## Searching among crystals of space group C2/m for a target density

The question is which of 13 crystals of space group C2/m reaches a density of 12.1 g/cm³, to within 0.3 g/cm³. Each candidate is calculated in turn using MACE-MPA-0 in MACE. Below, the table lists the mean atomic mass of each candidate, which is already known.

```
candidate   mean atomic mass (u)
HfTi2MoO8                   41.5
LuInO3                      67.6
Li2Mn2CoO8                  23.9
Mg2GeSnO6                   33.6
Ta6WGe7                    127.0
Li2Al3AgO6                  24.9
Sr4RhSbO8                   50.2
Nb2Mo3                      94.7
Mg3CdO4                     31.2
Na7LiO4                     19.3
LiAg3Ir2O6                  67.6
Cd2As2O7                    44.2
CoWMo2                     108.7
```

Earlier results for crystals of space group C2/m show that those with a higher mean atomic mass mostly have a higher density. This was used to guide the choice of the next candidate. The first calculation, for Li2Al3AgO6, gives 4.3 g/cm³. Because this is too low, we move to a higher mean atomic mass and calculate CoWMo2, whose mean atomic mass is 108.7 u. This gives 12.3 g/cm³. The search stopped here, since this crystal gives the required value within the tolerance.